For Pd (fcc), the maximum zone-centre vibration frequency depends on the share of Pd replaced by Pt. The search seeks a maximum zone-centre vibration frequency of 196.1 cm⁻¹, within 2.0 cm⁻¹. The calculations use UPET with PET-OMAD-S. Runs can be made at 0, 25, 50, 75 and 100 % only.

The first run is made at 50 %. The result is 223.5 cm⁻¹. This is too high. One run does not show which way to go. A second run is made at 75 %. It gives 212.2 cm⁻¹. The target is still further on. The next run is made at 100 %. It gives 195.6 cm⁻¹. This is within the tolerance, and the search ended.